For ZnHg6S7 (I-4m2), the question was which pressure would bring the lattice parameter c to 41.42 Å, within 0.02 Å. Runs with PET-MAD-S 1.6 in UPET were made to settle it. Calculations were limited to the settings 0, 0.5, 1 and 2 GPa.

The search started with a run at 0.5 GPa, which gave 41.52 Å.

Given a value that was too high, and given that pressure usually shortens the lattice parameters, the search moved to 1 GPa. The calculation returned 41.43 Å. The value was within the tolerance of the target, which ended the search.